**Selection among crystals of two elements by degree of spin polarisation near the Fermi level**

This section searches 10 crystals of two elements for a degree of spin polarisation near the Fermi level of 53.97 % within 2.00 %, calculating one candidate at a time with optB88-vdW in SIESTA.

Known values of the mean atomic mass for the candidates are as follows.

```
candidate           mean atomic mass (u)
FePt (P4/mmm)                      125.5
FeNi3 (Cu3Au type)                  58.0
CoPt3 (Cu3Au type)                 161.0
MnNi3 (Cu3Au type)                  57.8
CrS2 (P-3m1)                        38.7
FePt3 (Cu3Au type)                 160.3
FeCl2 (R-3m)                        42.2
FePd3 (Cu3Au type)                  93.8
CrPt3 (Cu3Au type)                 159.3
CoNi (R-3m)                         58.8
```

Among crystals of two elements, a higher mean atomic mass has mostly gone with a lower degree of spin polarisation near the Fermi level in earlier results, and the choice is made accordingly.

The first candidate is FeNi3, whose degree of spin polarisation near the Fermi level comes out as 59.94 %. Being above the target, the result points to a crystal with a higher mean atomic mass. For CoNi, with 58.8 u, the calculation gives 72.42 %. The rule of thumb fails for CoNi, whose result moved away from the target. Factors other than the mean atomic mass evidently contribute, and further candidates are examined. Being above the target, the result points to a crystal with a higher mean atomic mass. For FePt, with 125.5 u, the calculation gives 44.13 %. Joining the two most recent results by a straight line indicates a mean atomic mass of about 102.3 u. Among those left, FePd3 (93.8 u) lies nearest and gives 52.90 %. Since this crystal matches the target of 53.97 %, the search concludes with it.